Our question is this: which strain along [001] under uniaxial stress brings the transverse strain of Mg2CdPI2Cl (P4/mmm) to −0.23 %, to within 0.04 %? To find out, we run calculations with PET-OMAD-S in UPET 0.3.1. Only the settings -2, -1, +1 and +2 % can be used for the runs, so we have to pick from this list.

The calculation at −1 % comes first and gives 0.21 %. The value so far is too high. Since a crystal that is stretched in one direction usually shrinks across it, the next run uses +2 %, and it gives −0.49 %. A straight line through the last two runs reaches the target at about +0.9 %. The nearest setting available is +1 %, and it gives −0.24 %. Good, that lies within the tolerance of the target value. The search ends here.